This search looks for the share of P replaced by As that gives MoP2 (C2/m) a volume per atom of 16.587 Å³, with a tolerance of 0.100 Å³. All runs use PET-MAD-S 1.6 in UPET 0.3.1. Runs are available only at 0, 25, 50, 75 and 100 %.

Starting at 25 % gives a value of 15.392 Å³. The value is below the target. To find the direction, a second run is made at 75 %, giving 16.581 Å³. This meets the target of 16.587 Å³ within the tolerance, and the search stops after two runs.